We are looking for a crystal among 14 crystals that contain cerium whose bulk modulus is 89.93 GPa, give or take 3.00 GPa. Each candidate is calculated separately with PET-OMat-S in UPET.

The table below lists the volume per atom of each candidate, taken from earlier calculations.

```
candidate       structure  volume per atom (Å³)
Ce2GaSb4As           Cmmm                  25.0
LiCe2ZnIn2          P-6m2                  23.7
LaCeSb2Te2           P4mm                  30.6
Ce4CdCu2Au           Pmmm                  22.5
CeDyFe2Si2           P4mm                  17.8
CeNi2SiGe            I4mm                  16.1
CeYZn2Cu2P4            Pm                  18.2
CeAl3NiPd        P6_3/mmc                  17.3
CeO2             fluorite                  13.6
CeS             rock salt                  23.1
CeCrRu               Imma                  17.2
LiCeBi       half-Heusler                  27.1
CeYZn2Cu2P4            Pc                  18.2
Ce2Br3Cl3              Pm                  29.2
```

Within crystals that contain cerium, earlier results link the two properties. Crystals with a larger volume per atom mostly have a lower bulk modulus, and we pick the next candidate with this in mind.

For CeS, the first crystal we try, the result is 73.28 GPa.

Too low. We pick Ce4CdCu2Au, whose volume per atom is smaller at 22.5 Å³, and obtain 65.46 GPa.

The result for Ce4CdCu2Au breaks the rule of thumb, a reminder that the volume per atom is not the only factor. The search continues. Since the result is too low, the next candidate should have a smaller volume per atom. We take CeYZn2Cu2P4 (Pm) (18.2 Å³) and get 84.30 GPa.

Fitting a straight line to the last two results gives a volume per atom of about 16.9 Å³. The best match left is CeCrRu (17.2 Å³), which comes out at 125.17 GPa.

Too high. We pick CeDyFe2Si2, whose volume per atom is larger at 17.8 Å³, and obtain 90.96 GPa.

This is the crystal we were looking for, so the search stops here.